**Search over shear strain between [0001] and [1-100] for a chosen c-axis lattice thermal conductivity at 300 K in AlN (wurtzite)**

For AlN (wurtzite), the shear strain between [0001] and [1-100] giving a c-axis lattice thermal conductivity at 300 K of 281.2 W/(m K) within 0.4 W/(m K) is sought by calculation (PBEsol, VASP). Only the following settings are open for runs: 0, +0.75, +1.5 and +2.25 %.

Starting at 0 %, the result is 290.0 W/(m K). The starting setting was the end of the available range, and its value was too high. The search can move in one direction only. Next: +0.75 %, giving 284.0 W/(m K). Still short of the target. Next run further on, at +1.5 %: 282.9 W/(m K). The last two runs, joined by a straight line, put the target near +2.66 %. At +2.25 %, the nearest setting, the result is 281.2 W/(m K). That meets the target 281.2 W/(m K) within tolerance. Search stopped after four runs.

For reference, the full sequence of runs is tabulated below.

| strain (%) | c-axis lattice thermal conductivity at 300 K (W/(m K)) |
|---|---|
| 0 | 290.0 |
| 0.75 | 284.0 |
| 1.5 | 282.9 |
| 2.25 | 281.2 |